At which pressure does the lattice parameter a of ZnCd2Te3 (I-4m2) come to 4.3895 Å, within 0.0050 Å? I settle this with Stillinger-Weber calculations in LAMMPS 22 Jul 2025. The protocol allows runs at 0, 1, 2, 3 and 4 GPa and at no other settings.

My first calculation is at 3 GPa, with a result of 4.4058 Å. The result so far is too high. Since pressure usually shortens the lattice parameters, I move to 4 GPa, which gives 4.3793 Å. Result of the search: no setting qualifies. The target of 4.3895 Å sits between the values from 3 GPa and 4 GPa, two neighbouring settings, and both miss the tolerance. The best I have is 4 GPa, at 4.3793 Å. A straight line through both results crosses 4.3895 Å at about 3.6 GPa.